Which of 10 crystals that contain antimony has a shear modulus of 19.28 GPa, within 2.00 GPa? The shear modulus is calculated with SevenNet-0 in SevenNet, one candidate at a time. For each candidate, previous calculations provide the mean nearest-neighbour distance, as shown below.

```json
[
  {"candidate": "GaIn3Sb2As2 (P3m1)", "mean nearest-neighbour distance (Å)": 2.6897},
  {"candidate": "Na2MnZnSb2 (P-4m2)", "mean nearest-neighbour distance (Å)": 2.9521},
  {"candidate": "NaPd4Sb2 (R-3m)", "mean nearest-neighbour distance (Å)": 2.7389},
  {"candidate": "Al4BSb2As3 (Imm2)", "mean nearest-neighbour distance (Å)": 2.3723},
  {"candidate": "Sc2GaSbTe5Se (Pm)", "mean nearest-neighbour distance (Å)": 2.8094},
  {"candidate": "Al5Sb2As3 (Imm2)", "mean nearest-neighbour distance (Å)": 2.5090},
  {"candidate": "Al4Bi2SbP (P3m1)", "mean nearest-neighbour distance (Å)": 2.6066},
  {"candidate": "Ta3Sb (Pm-3n)", "mean nearest-neighbour distance (Å)": 2.7294},
  {"candidate": "MnCr2Sb3 (P-3m1)", "mean nearest-neighbour distance (Å)": 2.7319},
  {"candidate": "La2TaSbO8 (Cm)", "mean nearest-neighbour distance (Å)": 2.0488}
]
```

Previous calculations on crystals that contain antimony show a tendency for the shear modulus to be lower when the mean nearest-neighbour distance is larger, and this informs the selection.

The first candidate is GaIn3Sb2As2, whose shear modulus comes out as 13.28 GPa.

This is too low, so a crystal with a smaller mean nearest-neighbour distance is taken next: Al4Bi2SbP, whose mean nearest-neighbour distance is 2.6066 Å. It gives 16.13 GPa.

A straight line through the last two results puts the target at a mean nearest-neighbour distance of about 2.5148 Å. Of the candidates left, Al5Sb2As3 comes nearest (2.5090 Å), and it gives 24.50 GPa.

The search ends here without a match. On the results so far and the rule guiding the search, the sought crystal should have a mean nearest-neighbour distance between 2.5090 Å and 2.6066 Å, but none of the untried candidates falls in that range. The nearest result was that of Al4Bi2SbP, at 16.13 GPa.